We look for the share of N replaced by C that brings the lattice parameter c of HfMoN2 (P-6m2) to 5.5209 Å, allowing a deviation of 0.0005 Å. Each run uses PET-OMat-S in UPET. Only the settings 0, 5.56, 12.5 and 25 % are available for the runs, so the answer has to be one of these.

The first run, at 12.5 %, gives 5.5196 Å. Too low so far. To learn which way the value moves, we make a second run at 25 %, which gives 5.5139 Å. The direction was wrong, so we go to the other side and run at 5.56 %. The result is 5.5210 Å. That result is close enough to 5.5209 Å, and the search stops after three runs. The exact value of 5.5209 Å would lie at about 6.06 %, by interpolation between the runs.